Task: find the biaxial strain in the (0001) plane at which In2PI (P3m1) has a density of 5.68 g/cm³, within 0.01 g/cm³. The runs use PBE+D3(BJ) in VASP. Runs are possible only at -0.8, 0, +0.8 and +1.6 %.

First run: 0 %. Result: 5.61 g/cm³. So far the value is too low. Since stretching a crystal usually lowers its density, we move to -0.8 %. The result is 5.67 g/cm³. The result is close enough to 5.68 g/cm³. The search ends after two runs.